Here I determine the pressure at which Li2CuCl3 (P-3m1) reaches a band gap of 2.582 eV, within 0.040 eV, by calculation with PBEsol in GPAW. For the calculations, I am limited to 0, 3, 6 and 9 GPa.

Starting at 0 GPa, I get 2.309 eV.

I began with the setting at the end of the range. The value there is too low, so the remaining candidates all lie on one side, and I continue with 3 GPa, which gives 2.581 eV.

This satisfies the tolerance, so no further run is needed.